Using EAM in LAMMPS 22 Jul 2025, the volume per atom of TiAl (P4/mmm) is calculated at several values of the biaxial strain in the (001) plane until it comes to 16.33 Å³, within 0.05 Å³. The available settings are -3, -1.5, 0, +1.5 and +3 %. Runs at other values are not possible.

A first calculation at 0 % gives 16.73 Å³. Current value: too high. Because stretching a crystal usually gives it more volume, the search moves toward −1.5 %. Result: 16.49 Å³. From the last two results, a straight line meets the target at roughly −2.5 %. The run at −3 %, the closest available, gives 16.23 Å³. Since −3 % and −1.5 % are adjacent settings and the target 16.33 Å³ lies between their results, the search cannot go further. Neither result is within the tolerance. The closer is −3 %, giving 16.23 Å³. A linear estimate between the two places the target at roughly −2.4 %.